Which of these 13 crystals that contain rubidium has a lattice thermal conductivity at 300 K of 3.1 W/(m K), within 0.1 W/(m K)? We calculate the lattice thermal conductivity at 300 K with PBEsol in VASP, one candidate at a time. Here are the candidates together with their known mean atomic mass.

```
candidate	structure	mean atomic mass (u)
RbLaS2	R-3m	72.1
RbCaSb	P4/nmm	82.4
RbInTe2	I4/mcm	113.9
RbLaSe2	R-3m	95.6
RbCaAs	P4/nmm	66.8
RbNaS	P4/nmm	46.8
RbAlC2O6	R-3	23.2
RbZnF3	cubic perovskite	41.6
Rb2PtTe2	Immm	124.2
RbLuTe2	R-3m	128.9
RbSnAs	P6_3mc	93.0
RbMgF3	cubic perovskite	33.4
Rb2S	antifluorite	67.7
```

Earlier results for crystals that contain rubidium suggest a trend: a higher mean atomic mass usually comes with a lower lattice thermal conductivity at 300 K. The choice of candidates follows this trend. The search starts at RbNaS, and the lattice thermal conductivity at 300 K we obtain is 1.5 W/(m K). The result is below the target, so the next candidate should have a lower mean atomic mass. We take RbAlC2O6, whose mean atomic mass is 23.2 u, and get 3.9 W/(m K). From the last two results, a straight line suggests a mean atomic mass of roughly 31.1 u. Among the candidates still open, RbMgF3 is closest with 33.4 u. It gives 5.0 W/(m K). The result for RbMgF3 moved away from the target, against the rule of thumb. So mean atomic mass is not all that counts, and we carry on with the search. To bring the result down, we pick a crystal with a higher mean atomic mass, namely RbZnF3 at 41.6 u. The calculation gives 3.0 W/(m K). This result agrees with 3.1 W/(m K) within the tolerance, and the search ends with this crystal after four runs.